To find the pressure that gives WMo3N4 (P6_3mc) a lattice parameter c of 5.642 Å (within 0.001 Å), I ran the unnamed code with r2SCAN at several settings. Keep in mind that the settings are limited to 0, 2.5, 5 and 7.5 GPa.

I began with a run at 0 GPa. It came out at 5.666 Å. So far the value is too high. Since pressure usually shortens the lattice parameters, the next setting should be 2.5 GPa. It gives 5.658 Å.

A linear estimate from the last two runs puts the target near 7.5 GPa. I used 7.5 GPa, the closest setting available. The result was 5.642 Å. This lies within the tolerance of the target. The search took three runs.

The table below lists every run in order.

| pressure (GPa) | c (Å) |
|---|---|
| 0 | 5.666 |
| 2.5 | 5.658 |
| 7.5 | 5.642 |